The pressure at which the lattice parameter c of Zr2Pb2N3F3 (Pmmm) reaches 8.5138 Å, within 0.0100 Å, was determined from PBE calculations performed with VASP. The search is limited to the values 0, 5, 10 and 15 GPa, at which calculations can be performed.

A value of 8.7655 Å resulted from the initial run at 0 GPa. The value obtained so far was too high. Since pressure usually shortens the lattice parameters, the search moved to 5 GPa, which gave 8.6619 Å. A linear estimate from the previous two runs suggests 12.1 GPa. Accordingly, 10 GPa was chosen as the nearest available setting, yielding 8.5814 Å. From a straight line through the two most recent points, the target is expected at about 14.2 GPa. The run at 15 GPa, the nearest available setting, yielded 8.5185 Å. This result agrees with the target within the tolerance, so that no further runs were required.